**Setting the volume per atom of LiF (rock salt) through the biaxial strain in the (001) plane**

Search over biaxial strain in the (001) plane for LiF (rock salt), target volume per atom 8.38 Å³ within 0.01 Å³, using RPBE+D3 in VASP 6.6.1. Runs are possible only at -0.5, 0, +0.5 and +1 %.

Start at 0 %, giving 8.43 Å³. Stretching a crystal usually gives it more volume. With the value too high, this points to −0.5 %, which gives 8.38 Å³. That meets the target of 8.38 Å³ within tolerance after two runs. Search complete.